Which of 13 crystals of space group Imm2 comes to an effective electron mass of 0.58 mₑ, within 0.02 mₑ, was determined through successive PBE calculations in VASP, one candidate per run.

For each candidate, the band gap had already been calculated. These values are as follows.

| candidate | band gap (eV) |
|---|---|
| LuYGaN3 | 1.180 |
| Ga4InP5 | 1.186 |
| Al2Ga3Sb2As3 | 0.308 |
| AlB2N3 | 3.069 |
| Ga2InP3 | 1.026 |
| Rb2SnI4Br2 | 0.406 |
| CsRbSnBrCl5 | 2.224 |
| Sn2Pb4Bi2O13 | 0.892 |
| Ga2InAsP2 | 0.468 |
| Ga2B3PN4 | 0.991 |
| Zn2CdHg2S5 | 0.553 |
| Zr3Si3N8 | 0.974 |
| MgZnCdO3 | 0.763 |

Among crystals of space group Imm2, a larger band gap has in earlier results mostly gone with a larger effective electron mass, which served as a guide in choosing the next candidate.

A calculation for Ga2InAsP2, the first candidate, yields 0.04 mₑ. Too low a value calls for a larger band gap, so CsRbSnBrCl5, with 2.224 eV, follows and gives 0.58 mₑ. The target is reached by CsRbSnBrCl5, whose value is 0.58 mₑ.